## Search over pressure for a target density in CaF2 (fluorite)

Using UPET with PET-OMAD-S, we look for the pressure at which the density of CaF2 (fluorite) comes to 3.535 g/cm³, to within 0.020 g/cm³. Sampling is restricted to 0, 4, 8 and 16 GPa, with nothing in between.

The search begins at 0 GPa, with a result of 3.259 g/cm³. It is known that pressure raises the density. With the current value too low, that points to 4 GPa, and the run there gives 3.400 g/cm³. Following a straight line through the last two runs leads to about 7.8 GPa. At 8 GPa, nearest to that, the result is 3.523 g/cm³. This falls within the tolerance, so the search for 3.535 g/cm³ ends with three runs.